Which of 13 single layers has an electron affinity of 5.131 eV, to within 0.100 eV? To answer this, the electron affinity is calculated for one candidate at a time, with PBE+rVV10L in VASP. The table below lists the band gap of each candidate, taken from earlier calculations.

| candidate | band gap (eV) |
|---|---|
| Sn2SeS | 0.9 |
| ZrTiPtS6 | 0.9 |
| TiS2 | 0.7 |
| ZrTiSnS6 | 0.5 |
| InS | 1.8 |
| MoSe2 | 1.5 |
| MoS2 | 1.7 |
| WTe2 | 1.1 |
| BiSbTe3 | 0.8 |
| WSe2 | 1.6 |
| Bi2Te3 | 1.0 |
| ZrSe2 | 0.4 |
| TiSe2 | 0.5 |

Among single layers, a larger band gap has mostly gone together with a smaller electron affinity in earlier results, and this is used to choose among the candidates.

We start with BiSbTe3. Its electron affinity is 4.416 eV. Since the value falls short of the target, the next candidate should have a smaller band gap. This is ZrSe2, at 0.4 eV, which yields 5.166 eV. ZrSe2 meets the target with 5.166 eV, after two runs.